There are 14 candidates, all of them crystals that contain tantalum. We want one with a density of 7.759 g/cm³, accurate to 0.200 g/cm³. The calculations use PBE, run in GPAW. The table below gives the known mean atomic mass of every candidate.

| candidate | mean atomic mass (u) |
|---|---|
| Ta2NbGe6 (C222) | 99.0 |
| Sr2TaSnO6 (P4/mmm) | 57.1 |
| LaTaGe2O8 (I-4m2) | 49.4 |
| TiTaSi2C4 (P3m1) | 41.6 |
| Ta3Al5 (P4/mmm) | 84.7 |
| TaNb2N3 (I4/mmm) | 68.1 |
| HfTaNbC3 (P3m1) | 81.4 |
| Ti3TaSi4 (Pmmm) | 54.6 |
| TiTaC2 (R3m) | 63.2 |
| Ta2PtWSi4 (Pm) | 106.6 |
| Ta6AlSi (Pm-3) | 142.6 |
| TaCrCo (P3m1) | 97.3 |
| ZrTa2Si4Ge2 (C2) | 79.0 |
| TaAs2 (P6_222) | 110.3 |

We can use a trend found in earlier results for crystals that contain tantalum. In these crystals, the density is mostly higher where the mean atomic mass is higher. That guides our choice.

A first calculation for TiTaSi2C4 yields a density of 5.659 g/cm³.

The last result lies below the target. We pick TiTaC2, since its mean atomic mass of 63.2 u is higher. Its result is 7.665 g/cm³.

The value matches the target within the tolerance. This crystal is the one sought, found after two runs.